## Finding a crystal with a set band gap among crystals of three elements

Aim: among 11 crystals of three elements, find one with a band gap of 2.6 eV (tolerance 0.1 eV). Each candidate is calculated in turn with PBE0, using VASP. Before these runs the structures were relaxed with a different method, PBE+D3(BJ).

Each candidate's mean atomic mass, known beforehand, is listed below.

| candidate | structure | mean atomic mass (u) |
|---|---|---|
| Ga2TeSe | R3m | 87 |
| Sb4Te5S | Pm | 116 |
| Hf2TeSe3 | Cm | 120 |
| MoSeS | R3m | 69 |
| Hf2Se3S | P-3m1 | 104 |
| WSeS | P-6m2 | 98 |
| ZrSnSe4 | P3m1 | 88 |
| ZrSnS4 | P3m1 | 56 |
| Ga2SeS | P-6m2 | 63 |
| W2Se3S | P-6m2 | 106 |
| Mo2Se3S | P-6m2 | 77 |

For crystals of three elements, a higher mean atomic mass has mostly gone with a smaller band gap in earlier results. This guides the choice here.

Began with Sb4Te5S and got 0.9 eV. That is below the target. Moved to a lower mean atomic mass with Ga2SeS, at 63 u. Result: 2.6 eV. Ga2SeS meets the target with 2.6 eV, after two runs.